We want a crystal with a mean nearest-neighbour distance of 2.847 Å, to within 0.040 Å, from a list of 9 crystals that contain magnesium. The calculations, with PBE in SIESTA 5.4.2, go one candidate at a time.

The mean atomic mass needs no new calculation, since it is known for every candidate. Here it is.

| candidate | structure | mean atomic mass (u) |
|---|---|---|
| Li2Mg4NiPt | R-3m | 45.61 |
| Mg2Sn | antifluorite | 55.77 |
| MgSc2O4 | spinel | 25.46 |
| Mg2VBiN4 | I-4m2 | 45.57 |
| Mg2InTl | F-43m | 91.95 |
| MgZnCd2O4 | Pm | 47.31 |
| Mg4Te3Se | P-43m | 69.87 |
| CaMgI2F2 | R-3m | 59.36 |
| MgH2 | rutile | 8.77 |

Previous results for crystals that contain magnesium point to a pattern. Those with a higher mean atomic mass tend to have a larger mean nearest-neighbour distance, and this pattern steers the search.

1. The first candidate is CaMgI2F2, whose mean nearest-neighbour distance comes out at 2.376 Å.
2. To bring the value up toward the target, we take Mg2InTl, with a higher mean atomic mass of 91.95 u. Its result is 3.236 Å.
3. Following a straight line through the latest pair of results gives a mean atomic mass of about 77.21 u. At 69.87 u, Mg4Te3Se is the closest candidate left, and it gives 2.721 Å.

After three runs, the search comes up empty. The results point to a mean atomic mass somewhere between 69.87 u and 91.95 u for the wanted crystal, but no remaining candidate has one there. The nearest was Mg4Te3Se, at 2.721 Å.